We look for a crystal among 11 films with (110) faces whose surface energy is 0.7 J/m², to within 0.1 J/m². Each candidate is calculated separately with PBE, using VASP.

For each candidate, the mean nearest-neighbour distance is known from previous calculations, as listed here.

| candidate | crystal structure | film | mean nearest-neighbour distance (Å) |
|---|---|---|---|
| GaSb(110) | zinc blende | 8.8 Å | 2.680 |
| NaBi(110) | P4/mmm | 12.2 Å | 3.374 |
| LiPd2Sb(110) | Heusler | 9.0 Å | 2.675 |
| Na2Se(110) | antifluorite | 14.5 Å | 2.915 |
| ScCoTe(110) | half-Heusler | 6.4 Å | 2.522 |
| MnNi(110) | P4/mmm | 8.3 Å | 2.475 |
| MoAs(110) | Pnma | 8.9 Å | 2.485 |
| LaAu2Sn(110) | Heusler | 7.7 Å | 3.086 |
| HfNiSn(110) | half-Heusler | 10.8 Å | 2.589 |
| WB(110) | I4_1/amd | 4.4 Å | 2.046 |
| HfTi3(110) | Pmmm | 4.9 Å | 2.657 |

For films with (110) faces, earlier results indicate that the surface energy is mostly lower when the mean nearest-neighbour distance is larger. The next candidate is chosen with this in mind. Run 1: GaSb(110), which gives 0.4 J/m². The result is below the target. We therefore choose a candidate with a smaller mean nearest-neighbour distance, namely HfNiSn(110) (2.589 Å), and obtain 1.9 J/m². The last two results, on a straight line, point to a mean nearest-neighbour distance of roughly 2.662 Å. Among those left, HfTi3(110) is closest (2.657 Å). Result: 1.6 J/m². Since we are above the target, we move to a larger mean nearest-neighbour distance. LiPd2Sb(110), at 2.675 Å, gives 0.7 J/m². This value matches the target of 0.7 J/m², so the crystal is the one sought, and we stop here.